This search asks which of 8 crystals of space group I4/mcm reaches a density of states near the Fermi level of 0.33 states/eV per atom, with a tolerance of 0.02 states/eV per atom. The calculations use optB86b-vdW in VASP and treat the candidates one by one. For these calculations we started from crystal structures that had been relaxed with PBEsol.

To guide the search, we use the mean atomic mass, which is already known for every candidate and is listed in the following table.

| candidate | mean atomic mass (u) |
|---|---|
| MnSi2 | 37 |
| CuSi2 | 40 |
| LiSi2 | 21 |
| Mn2B | 40 |
| AgSi2 | 55 |
| NiSi2 | 38 |
| Fe2B | 41 |
| FeSb2 | 100 |

A helpful pattern comes from earlier results for crystals of space group I4/mcm: when the mean atomic mass is higher, the density of states near the Fermi level is mostly higher too. We use this to decide where to look.

The first candidate is MnSi2, and the calculation gives a density of states near the Fermi level of 0.59 states/eV per atom. Since the result is too high, the next candidate should have a lower mean atomic mass. LiSi2, at 21 u, gives 0.33 states/eV per atom. So this is the crystal we were looking for, with a result close enough to 0.33 states/eV per atom. The search took two runs.